We run VASP 6.6.1 with PBE on SiC (zinc blende) and change the pressure until the volume per atom lands on 10.38 Å³, within 0.02 Å³. The settings we can actually compute are 0, 2.5, 5, 7.5 and 10 GPa, and that is the full list.

We start at 10 GPa and get 10.05 Å³. Right now we are too low. Here the physics helps: pressure lowers the volume per atom. That points us to 5 GPa, which gives 10.27 Å³.

The linear estimate from the last two runs puts the target at about 2.5 GPa. So we go to 2.5 GPa, the nearest setting we have, which gives 10.38 Å³. Close enough: the result sits within the tolerance, so the search ends here.